Calculations with PBEsol in CP2K 2026.2 are used to find out at which biaxial strain in the (001) plane the minimum direct gap of PbTe (rock salt) equals 0.522 eV, to within 0.008 eV. The set of settings for which runs can be carried out is fixed to -3, -1.5, 0, +1.5 and +3 %.

The search starts at 0 %, where the result is 0.476 eV.

The result lies below the target. With only one run, the direction is not yet known, so the next run is placed at −3 %. It gives 0.292 eV.

Since the value moved further from the target, the direction is reversed and the next run is at +3 %. The result is 0.542 eV.

The target falls between the results for 0 % and +3 %, so a setting between them is chosen next: +1.5 %, which gives 0.521 eV.

With this result inside the tolerance, the workflow stops, having used four runs in total.

Interpolating the results gives about +1.57 % as the setting where exactly 0.522 eV would be reached.

All of the runs from the steps above are collected here in the order they were carried out.

\begin{tabular}{lr}
\hline
strain (\%) & minimum direct gap (eV) \\
\hline
0 & 0.476 \\
-3 & 0.292 \\
3 & 0.542 \\
1.5 & 0.521 \\
\hline
\end{tabular}